Calculations with GFN1-xTB in tblite serve to locate the strain along [100] under uniaxial stress at which NbWMo2S8 (Pmm2) reaches a volume per atom of 17.374 Å³, within 0.010 Å³. The available settings were limited to 0, +0.8, +1.6 and +2.4 %.

A first run is made at 0 % and gives 17.111 Å³. It is known that stretching a crystal usually gives it more volume. With the current value too low, this points to +1.6 %, and the result there is 17.289 Å³.

Drawing a straight line through the last two results puts the target at about +2.36 %. Of the available settings, +2.4 % is nearest, and it gives 17.376 Å³. Here the target of 17.374 Å³ is met within the tolerance, after three runs in total.